Which of 14 crystals that contain gold has a maximum zone-centre phonon frequency without LO shift of 230.57 cm⁻¹, within 10.00 cm⁻¹? The maximum zone-centre phonon frequency without LO shift is calculated with MACE-MPA-0 in MACE, one candidate at a time. The table below collects the mean nearest-neighbour distance of the candidates, as found in earlier calculations.

```
candidate	structure	mean nearest-neighbour distance (Å)
In4CuAu	I422	2.873
ZnAu	CsCl type	2.758
Au2PdSn	Heusler	2.891
CoAuSe2	R3m	2.344
Au2PdSn2Sb	P-4m2	2.845
AgAuPd2Sb2	P3m1	2.836
CdAgAuSiS4	I-4	2.311
Al2Cu2Ag2Au3	P3m1	2.656
Ni2AuGe	Heusler	2.600
NaAu4Bi2	R-3m	2.954
Au6SbAsO8	P23	2.043
Au2PdSn3	P-3m1	2.803
Au6PdPt	P4/mmm	2.905
HfAu2	I4/mmm	2.884
```

Since earlier results for crystals that contain gold show that those with a larger mean nearest-neighbour distance mostly have a lower maximum zone-centre phonon frequency without LO shift, the mean nearest-neighbour distance of each candidate offered a guide to where its maximum zone-centre phonon frequency without LO shift would lie.

For the first candidate, CdAgAuSiS4, the calculated maximum zone-centre phonon frequency without LO shift is 447.52 cm⁻¹. This is too high, so a crystal with a larger mean nearest-neighbour distance is next: ZnAu, whose mean nearest-neighbour distance is 2.758 Å. It gives 124.60 cm⁻¹. According to a straight line through the last two results, a mean nearest-neighbour distance of about 2.611 Å should meet the target. The closest of the remaining crystals is Ni2AuGe, with 2.600 Å, which gives 166.38 cm⁻¹. The last two results, joined by a straight line, point to a mean nearest-neighbour distance of about 2.357 Å. Running CoAuSe2 (2.344 Å), the nearest remaining, gives 231.29 cm⁻¹. This crystal is the one that was looked for, and the search ends after four runs.